Calculations with PBEsol0 in VASP 6.6.1 are used to identify which of 11 crystals of space group P3m1 reaches a band gap of 0.425 eV, within 0.100 eV, by taking the candidates one at a time. The structures used here were not relaxed with the same method but had been relaxed beforehand with PBE.

The mean atomic mass is already known for every candidate, and the table below lists it.

| candidate | mean atomic mass (u) |
|---|---|
| Al2In4As3P3 | 69 |
| LaAlO3 | 43 |
| Ba2SrTi3O9 | 43 |
| MgCdSe2 | 74 |
| AlGaInAs3 | 73 |
| MgCdSeS | 62 |
| NaCuCl2 | 39 |
| Al4Ga2Sb4AsP | 70 |
| Ga2AsP | 61 |
| YScGaN3 | 41 |
| AlGa3Sb2As2 | 79 |

For crystals of space group P3m1, earlier results suggest that the mean atomic mass and the band gap tend to move in opposite directions: a higher mean atomic mass mostly comes with a smaller band gap. This guides the choice of candidates.

Our first calculation is for Ga2AsP, and it returns a band gap of 2.204 eV. That result is too high, so a crystal with a higher mean atomic mass comes next: AlGa3Sb2As2, whose mean atomic mass is 79 u. It gives 0.416 eV. This crystal is therefore the one the search was looking for.